Which pressure gives Si5SnC6 (P3m1) a change in volume per atom of -2.38 % within 0.10 %? Calculations with PBEsol in the unnamed plane-wave code answer this. Runs are restricted to 1.5, 3, 4.5 and 6 GPa, with no intermediate settings possible.

We start at 1.5 GPa and obtain -0.73 %.

Too high a value from the first run, made at the outermost setting, leaves one side to search. Running 3 GPa next yields -1.43 %.

A linear estimate from the last two points gives about 5.0 GPa. The closest setting available, 4.5 GPa, gives -2.12 %.

The change was in the right direction but too small, so the next run is at 6 GPa. It gives -2.77 %.

Between the neighbouring settings 4.5 GPa and 6 GPa, the result crosses -2.38 %, but neither setting lands within the tolerance. The nearest result is -2.12 %, at 4.5 GPa. Interpolating linearly between the two gives about 5.1 GPa for the target.